Among 12 crystals of space group C2/m that contain nitrogen, a crystal is sought whose density equals 4.915 g/cm³, within 0.200 g/cm³. Each candidate is calculated in turn with r2SCAN in VASP. Each candidate's mean atomic mass, known beforehand, is given in the following table.

```json
[
  {"candidate": "Sc3InN4", "mean atomic mass (u)": 38.21},
  {"candidate": "Sc2AlGa2N5", "mean atomic mass (u)": 32.64},
  {"candidate": "Zr4CN3", "mean atomic mass (u)": 52.37},
  {"candidate": "Zn3SiGe2N6", "mean atomic mass (u)": 37.79},
  {"candidate": "YCN", "mean atomic mass (u)": 38.31},
  {"candidate": "Sc2AlInN4", "mean atomic mass (u)": 35.97},
  {"candidate": "Mg3SiGe2N6", "mean atomic mass (u)": 27.53},
  {"candidate": "Hf2V2CN3", "mean atomic mass (u)": 64.11},
  {"candidate": "NbMo5N6", "mean atomic mass (u)": 54.72},
  {"candidate": "Y3In4N7", "mean atomic mass (u)": 58.86},
  {"candidate": "HfTi3N4", "mean atomic mass (u)": 47.26},
  {"candidate": "HfTa3N4", "mean atomic mass (u)": 97.17}
]
```

For crystals of space group C2/m that contain nitrogen, earlier results indicate that the density is mostly higher where the mean atomic mass is higher. This trend guides the choice.

The search starts with Zn3SiGe2N6, whose density is found to be 6.811 g/cm³. Since the result exceeds the target, the next candidate is Sc2AlGa2N5, with a lower mean atomic mass of 32.64 u. Its result is 5.369 g/cm³. From a straight line through the two latest points, a mean atomic mass of about 31.02 u is expected to meet the target. Next comes Mg3SiGe2N6, whose mean atomic mass of 27.53 u is the closest available, with a result of 5.043 g/cm³. The search concludes with Mg3SiGe2N6, whose value of 5.043 g/cm³ meets the target.